The task is to find the strain along [100] under uniaxial stress at which Sr2ZrHfN4 (C2/m) has a density of 7.252 g/cm³, to within 0.010 g/cm³. Each run uses vdW-DF-C09 in SIESTA 5.4.2. Runs can only be done at 0, +1.5, +3 and +4.5 %. Nothing in between is available.

We start at 0 % and obtain 7.323 g/cm³. The value so far is too high. Since stretching a crystal usually lowers its density, the next run moves to +1.5 %, which gives 7.254 g/cm³. The target of 7.252 g/cm³ is met within the tolerance, and the search finishes after two runs.